The aim here is to find, among 8 crystals that contain magnesium, one with a density of 1.085 g/cm³ to within 0.100 g/cm³. Each candidate gets its own PBE+D4 calculation in CP2K, one after the other.

Here is the mean atomic mass of each candidate, which we already know:

| candidate | mean atomic mass (u) |
|---|---|
| MgZn2Se2S (I-4m2) | 57.5 |
| Mg3ZnS4 (P-6m2) | 33.3 |
| Na5Mg (P-62m) | 23.2 |
| Mg3Sb2 (P-3m1) | 63.3 |
| MgCdS2 (R-3m) | 50.2 |
| LiMg2Au (Heusler) | 63.1 |
| Mg3ZnO4 (P-6m2) | 25.3 |
| Mg2PCl (P-6m2) | 28.8 |

Earlier results for crystals that contain magnesium show that those with a higher mean atomic mass mostly have a higher density. We use this to guide the choice.

1. The search opens with Mg2PCl. Its density is 2.063 g/cm³.
2. The result is above the target, so the next pick has a lower mean atomic mass. That is Na5Mg, with 23.2 u, and it gives 1.139 g/cm³.

With that, we have found the crystal we wanted, and no further candidates need checking.